The aim is to find the share of O replaced by S that brings the volume per atom of SrO (rock salt) to 19.75 Å³, within 0.50 Å³. We answer this with PBEsol in VASP. The available settings are limited to 0, 25, 50, 75 and 100 %.

At 100 %, the first calculation yields 26.70 Å³. The result at the extreme setting exceeds the target, which leaves settings on a single side. Of these, 50 % is the next to run, and it returns 22.42 Å³. From a straight line through the two most recent runs, the target lies at roughly 19 %. At 25 %, the closest available setting, we find 19.84 Å³. The search therefore ends after three runs, since the result falls within the tolerance.

The following table collects every run from this section, in the order of execution.

```
share replaced (%)	volume per atom (Å³)
100	26.70
50	22.42
25	19.84
```